Here there are 13 crystals with the cubic perovskite structure, and the goal is the one whose band gap comes to 2.5 eV, within 0.3 eV. Each candidate is calculated separately with PBE0@PBE, using GPAW. The crystal structures were relaxed beforehand with r2SCAN, and these calculations start from those structures. We already know the mean atomic mass of all the candidates:

| candidate | mean atomic mass (u) |
|---|---|
| CsPbI3 | 144.2 |
| YAlO3 | 32.8 |
| RbCaF3 | 36.5 |
| HfGeO3 | 59.8 |
| CaZrO3 | 35.9 |
| CsCaF3 | 46.0 |
| KCdF3 | 41.7 |
| CaTlF3 | 60.3 |
| LaLuO3 | 72.4 |
| KCaF3 | 27.2 |
| CsPbCl3 | 89.3 |
| KTaO3 | 53.6 |
| CsCdBr3 | 97.0 |

For crystals with the cubic perovskite structure, earlier results show that the mean atomic mass and the band gap mostly move in opposite directions, with a higher mean atomic mass going along with a smaller band gap, and that guides the search. We start with CaTlF3, and its band gap comes out as 6.6 eV. The value lies above the target. A crystal with a higher mean atomic mass should help, so CsCdBr3 (97.0 u) is next, giving 2.5 eV. So the search stops here, since this crystal is the one we were after, found after two runs.